### Locating a crystal with a given minimum direct gap among crystals that contain oxygen

Which of 14 crystals that contain oxygen has a minimum direct gap of 0.6 eV, within 0.1 eV? This is found by calculations with PBEsol in Quantum ESPRESSO, one candidate at a time. For each candidate, formation energy has already been calculated. The results are given in the table.

| candidate | formation energy (eV/atom) |
|---|---|
| LiAg7O4 (C2/m) | -0.272 |
| ScV2GaO8 (P-1) | -2.542 |
| MgGeO3 (R-3) | -2.239 |
| GaInAg2O4 (P-3m1) | -1.135 |
| Y2ScGaO6 (R3) | -3.130 |
| Si2GeO6 (C222) | -2.442 |
| TaAlO4 (I-4m2) | -2.939 |
| Mg3ZnO4 (R-3m) | -2.431 |
| Ca2HfPtO6 (C2/m) | -2.548 |
| BiVO4 (I4_1/amd) | -2.022 |
| SiGeSn2O8 (Imm2) | -1.928 |
| LaScAl2O6 (I-42m) | -3.294 |
| Li3TaO4 (I4/mmm) | -2.513 |
| BaNa2MgP2O8 (P-3m1) | -2.647 |

Earlier results for crystals that contain oxygen show that those with a higher formation energy mostly have a smaller minimum direct gap. This is used to guide the choice. The search begins with Ca2HfPtO6. It gives 1.6 eV. The result is too high. A higher formation energy is therefore sought. BiVO4 is chosen (-2.022 eV/atom), and it gives 2.5 eV. The result for BiVO4 does not follow the rule of thumb. It is further from the target. More than the formation energy must matter. The search continues. Since the value lies above the target, we turn to GaInAg2O4, whose formation energy is higher at -1.135 eV/atom. It gives 1.2 eV. Too high a value is found. Next comes LiAg7O4, whose formation energy is higher, at -0.272 eV/atom. The result is 0.5 eV. This crystal meets the requirement. The search is finished after four runs.